Which of 11 crystals of space group Pmm2 has a minimum direct gap of 3.2 eV, within 0.1 eV? Candidates are calculated one at a time with r2SCAN in GPAW 26.7.0.

The table below collects the formation energy of each candidate, known from previous calculations.

| candidate | formation energy (eV/atom) |
|---|---|
| ZnPbSeS | -0.58 |
| Ti2SnPb3O9 | -2.20 |
| ZrTiPb2O6 | -2.62 |
| KInTeS | -0.88 |
| Ba2TiPbO6 | -2.62 |
| CdPbSeS | -0.57 |
| ZrTiSn2O6 | -2.52 |
| HgPbSeS | -0.32 |
| Al2GaBAs4 | -0.31 |
| Sr2TiSnO6 | -2.94 |
| Mg3HgSe2S2 | -1.23 |

Earlier results for crystals of space group Pmm2 show that those with a higher formation energy mostly have a smaller minimum direct gap. This guides the choice among the candidates. A first calculation on HgPbSeS returns 1.2 eV. Below target, so the next pick is Sr2TiSnO6, whose formation energy, -2.94 eV/atom, is lower. Result: 3.2 eV. Found it. This crystal meets the tolerance after two runs.